The question addressed here is which biaxial strain in its plane yields a mean nearest-neighbour distance of 2.528 Å for TiPtTe3S (single layer), within 0.001 Å. It is answered by PBEsol calculations in VASP 6.6.1. Only the settings -1.5, -0.75, 0, +0.75 and +1.5 % could be sampled in the runs.

At +0.75 %, a value of 2.533 Å is obtained. The last value was found to be too high. This points to the side of −0.75 %, because stretching a crystal usually moves its atoms apart, and a value of 2.528 Å was obtained with that setting. The target value, 2.528 Å, is thus reached within the tolerance, and the search was stopped.